The task is to find the pressure at which ZnS (zinc blende) has a volume per atom of 18.202 Å³, to within 0.060 Å³. The volume per atom is calculated with WC in GPAW. Calculations can only be carried out at the following settings: 0, 1.5, 3, 4.5 and 6 GPa.

Starting at 6 GPa, we obtain 17.970 Å³.

The value so far is too low. Since pressure lowers the volume per atom, the next setting to try is 4.5 GPa, which gives 18.234 Å³.

Since this value lies within the tolerance, no further run is needed.